Finding a crystal with a given Young's modulus among crystals of space group R-3m

Which of 8 crystals of space group R-3m has a Young's modulus of 72.59 GPa, within 7.00 GPa? To answer this, PET-OMat-S calculations are run in UPET on one candidate after another. The following table collects the volume per atom of every candidate, taken from earlier calculations.

```
candidate  volume per atom (Å³)
Y4InN5                    14.37
Pb5SeS4                   27.63
Ti2Ni3S2                  13.55
Al7Ag                     16.57
Ta2Nb2WP5                 16.21
Nb2Ni3Ag                  14.25
Ta4VC5                    10.81
Mn6GaInC2                 11.54
```

For crystals of space group R-3m, it is known from earlier results that the volume per atom and the Young's modulus mostly move in opposite directions: those with a larger volume per atom tend to have a lower Young's modulus. This served as a guide in choosing. For Mn6GaInC2, the first candidate, the Young's modulus is 171.90 GPa. With the result too high, Ta2Nb2WP5 is chosen next for its larger volume per atom of 16.21 Å³. It gives 152.24 GPa. Since the result lies above the target, the next candidate should have a larger volume per atom. This is Al7Ag, with 16.57 Å³, and its calculation gives 72.55 GPa. The result agrees with the target of 72.59 GPa within the tolerance, and the search among the crystals ends here.